At what biaxial strain in the (001) plane does CaF2 (fluorite) reach an in-plane stress of 1.9 GPa, within 0.4 GPa? I worked it out with PET-OMat-S+D3(BJ) calculations in UPET. The only settings I can do runs at are -2.4, -1.2, +1.2 and +2.4 %.

At -1.2 % the first calculation gives -2.2 GPa. At this point the value is too low. Since more stretching needs more tensile stress, I moved to +2.4 %, which gave 4.0 GPa. Fitting a straight line to the last two points puts the target near +1.2 %, so I ran the closest available setting, +1.2 %, and got 2.1 GPa. That meets the target within the tolerance, after three runs.